Searching crystals of space group R-3m for a wanted volume per atom

Using MACE-MPA-0 in MACE 0.3.16, we calculate the volume per atom of 12 crystals of space group R-3m, one at a time, until we find one at 10.649 Å³ within 0.400 Å³.

The following table gives the known mean atomic mass for every candidate.

| candidate | mean atomic mass (u) |
|---|---|
| Co2NiPd | 71 |
| TiCo4Mo | 63 |
| GaB12C2 | 15 |
| CoRu3 | 91 |
| Cu4Pt | 90 |
| Ti3V2CN4 | 31 |
| LaIr3 | 179 |
| Ti4FeCoIr2 | 86 |
| Rb2CdSe2O6 | 49 |
| LiNbN2 | 32 |
| InCuO2 | 53 |
| CoRu | 80 |

Earlier results show that, for crystals of space group R-3m, the volume per atom is mostly larger where the mean atomic mass is higher. This is the rule we use to pick candidates. The first candidate is Co2NiPd, and its volume per atom comes out at 12.278 Å³. We are too high, which points to a crystal with a lower mean atomic mass. With 49 u, Rb2CdSe2O6 fits, and it gives 18.157 Å³. Rb2CdSe2O6 did not behave as the rule of thumb suggested: its result moved away from the target. So the mean atomic mass is not the whole story, and we keep searching. We are too high, which points to a crystal with a lower mean atomic mass. With 31 u, Ti3V2CN4 fits, and it gives 9.376 Å³. A linear estimate from the last two results suggests a mean atomic mass of roughly 34 u. LiNbN2, with 32 u, is the nearest candidate left, and its result is 10.702 Å³. This is the crystal we were looking for.